### Screening crystals that contain magnesium by volume per atom

Here is the search for a volume per atom of 16.97 Å³, within 0.70 Å³, among 15 crystals that contain magnesium. The volume per atom was calculated for one candidate at a time, with LDA in Quantum ESPRESSO 7.5. The mean atomic mass of every candidate is already known and is listed below.

| candidate | mean atomic mass (u) |
|---|---|
| MgSiN2 (R-3m) | 20 |
| MgC2 (C2/m) | 16 |
| MgSiO3 (Pnma) | 20 |
| MgBe2N2 (P-3m1) | 14 |
| Mg4TeSe3 (Cm) | 58 |
| Mg6SeS5 (P3m1) | 32 |
| MgPb2S3 (P-3m1) | 89 |
| MgSiO3 (R-3) | 20 |
| MgCd (R-3m) | 68 |
| MgZn3CdS5 (R3m) | 49 |
| Sr3MgO4 (Pm-3m) | 44 |
| MgS (NiAs type) | 28 |
| MgGeAsP (I2_12_12_1) | 51 |
| Mg2AgPdSb2 (P-4m2) | 84 |
| MgSe (zinc blende) | 52 |

Among crystals that contain magnesium, a higher mean atomic mass usually goes with a larger volume per atom, at least in earlier results. That steered which candidates I picked.

1. First up was MgZn3CdS5, at 20.21 Å³.
2. Being above the target, this pointed towards a lower mean atomic mass, so I took Mg6SeS5 next, with a mean atomic mass of 32 u, and got 22.40 Å³.
3. So Mg6SeS5 broke the rule of thumb by moving away from the target, and the mean atomic mass isn't all that matters. The search carries on from here. With the result too high, I turned to MgBe2N2, which has a lower mean atomic mass (14 u), and obtained 7.34 Å³.
4. Drawing a straight line through the two latest results gives about 26 u for the mean atomic mass. MgS, at 28 u, is the nearest of the remaining crystals, and its result was 16.97 Å³.

This crystal fits the target, so no further candidates needed checking.